# Adjustment of biaxial strain in the (001) plane to obtain a given volume per atom in Na9Ga4 (Cmcm)

For Na9Ga4 (Cmcm), the biaxial strain in the (001) plane is sought at which the volume per atom equals 25.2 Å³, with a tolerance of 0.1 Å³. The values are obtained from calculations with r2SCAN in the unnamed code. Results can be obtained at -4.5, -3, -1.5 and 0 %, and at no other settings.

At 0 %, the first run produces a value of 25.8 Å³. The result so far is too high. The relation that stretching a crystal usually gives it more volume determines the side on which the search continues, and the calculation at -3 % yields 24.6 Å³. According to a linear estimate from the last two runs, the target lies at about -1.5 %. The calculation is carried out at -1.5 %, the nearest available setting, and produces 25.2 Å³. This agrees with the target within the tolerance, so no further calculation is required.